## Finding a crystal with a given maximum zone-centre phonon frequency without LO shift among crystals that contain iridium

The task is to find, among 9 crystals that contain iridium, one whose maximum zone-centre phonon frequency without LO shift equals 249.8 cm⁻¹ within 8.0 cm⁻¹. Calculations with r2SCAN in the unnamed plane-wave code are done one candidate at a time. We already know the mean atomic mass of all candidates. It is listed below.

| candidate | structure | mean atomic mass (u) |
|---|---|---|
| TiAlIr | I4mm | 89.02 |
| CuIr2 | I4/mcm | 149.33 |
| Al3Ir2 | P-3m1 | 93.08 |
| ZrIrP2 | P4/nmm | 86.35 |
| Al2CuIr | P4/mmm | 77.43 |
| CuAgIrRu | P3m1 | 116.18 |
| Ir4SiGe3 | R3 | 126.86 |
| TaIrO4 | Cmmm | 72.86 |
| AgIr2W | P4/mmm | 169.04 |

We draw on earlier results for crystals that contain iridium. In these, a higher mean atomic mass usually comes with a lower maximum zone-centre phonon frequency without LO shift. The search is guided accordingly.

The first candidate is ZrIrP2. Its maximum zone-centre phonon frequency without LO shift comes out as 376.6 cm⁻¹. The value is too high. A higher mean atomic mass is called for, so CuAgIrRu comes next (116.18 u). The result is 254.0 cm⁻¹. The search is complete after two runs. This is the crystal sought.